Objective: find the biaxial strain in the (010) plane at which the volume per atom of ZrTiH2 (Pmmm) reaches 11.13 Å³ within 0.02 Å³. Each run is a PET-OMAD-S calculation in UPET. Runs are available only at the following settings: -2, -1, 0, +1 and +2 %.

Starting at -1 %, the result is 11.19 Å³. Because stretching a crystal usually gives it more volume, and the value obtained so far is too high, the search moves to -2 %. This run gives 11.09 Å³. The search ends without a setting that satisfies the tolerance. Adjacent settings -2 % and -1 % bracket the target of 11.13 Å³, but both miss it by more than the tolerance. -2 % comes closest, with 11.09 Å³. By linear interpolation, the target would be reached at about -1.6 %.